Which of 9 films that contain oxygen has an electron affinity of 3.472 eV, within 0.100 eV? We calculate the electron affinity for one candidate at a time with PBE in VASP 6.6.1. All structures had been relaxed beforehand with r2SCAN. Previous calculations provide the band gap of each candidate. The table lists them.

```
candidate	crystal structure	film	band gap (eV)
LuVO4(001)	I4_1/a	11.0 Å	2.54
Ba2CaMoO6(110)	Fm-3m	11.8 Å	2.09
Y2Si2O7(010)	P2_1/c	10.8 Å	4.19
SnPbO3(110)	Cmcm	12.4 Å	1.77
Nb2O5(010)	Pmmn	6.4 Å	1.93
LaTaSiGeO8(100)	I-4m2	10.4 Å	2.60
Sr2TaGaO6(100)	I4/m	11.1 Å	3.26
ZrHfO4(001)	P-42_1m	19.3 Å	3.51
NbVO5(010)	Cm	9.2 Å	1.69
```

Among films that contain oxygen, a larger band gap has mostly gone with a smaller electron affinity in earlier results. The search uses this to choose candidates.

Starting with Sr2TaGaO6(100), we get 2.580 eV. The result falls short of the target. We pick a crystal with a smaller band gap, LuVO4(001) at 2.54 eV, and obtain 4.826 eV. This is too high, so the next candidate has a larger band gap: LaTaSiGeO8(100), with 2.60 eV. It gives 4.217 eV. The earlier results narrow the wanted band gap to the range from 2.60 eV to 3.26 eV. None of the candidates not yet computed lies inside it, so the search stops here. The result closest to 3.472 eV was that of LaTaSiGeO8(100), 4.217 eV.